This search covers 14 crystals that contain rubidium and targets a formation energy of -2.660 eV/atom within 0.080 eV/atom. The formation energy is calculated for each candidate in turn, with r2SCAN in VASP 6.6.1.

The table below gives the known mean atomic mass of every candidate.

| candidate | structure | mean atomic mass (u) |
|---|---|---|
| Rb4SiO4 | P-1 | 48 |
| Rb2Pt3Se2S2 | Cmmm | 109 |
| Rb2LiInCl6 | R-3m | 51 |
| Rb6SbPTe8 | Amm2 | 105 |
| RbNb2O5 | Cmmm | 44 |
| RbBiO2 | R-3m | 82 |
| Cs2RbBiH6 | Fm-3m | 57 |
| Rb3VO8 | I-42m | 36 |
| RbLiSe | P4/nmm | 57 |
| RbAsF6 | R-3 | 34 |
| CsRbNaYCl6 | F-43m | 54 |
| RbKS3 | Cmc2_1 | 44 |
| Rb2Pt3Se2S2 | Fmm2 | 109 |
| RbHf2GaO6 | P4/mmm | 61 |

Among crystals that contain rubidium, a higher mean atomic mass has mostly gone with a higher formation energy in earlier results. We use this to pick candidates. Starting with RbBiO2, we obtain a formation energy of -1.363 eV/atom. The result is above the target. Next is RbKS3, with a lower mean atomic mass of 44 u, giving -0.977 eV/atom. Against expectation, RbKS3 moved the result away from the target. The mean atomic mass is clearly only part of the picture, and we continue. To bring the value down, the search moves to a lower mean atomic mass and takes RbAsF6 (34 u), which gives -2.655 eV/atom. The search ends here, since this crystal is the one that matches -2.660 eV/atom.